The aim is a volume per atom of 22.564 Å³ (tolerance 0.100 Å³) for Al4SbAsP2 (Pmm2), to be reached by varying the pressure. Calculations use revTPSS in VASP. No setting other than 0, 2, 4 and 8 GPa can be sampled.

Starting from 0 GPa, the calculation gives 23.153 Å³.

2 GPa is chosen next because the value is too high and pressure lowers the volume per atom. This run gives 22.561 Å³.

The result is close enough to the target of 22.564 Å³, so no further runs are needed.

Between the runs, the exact value of 22.564 Å³ corresponds to about 1.99 GPa.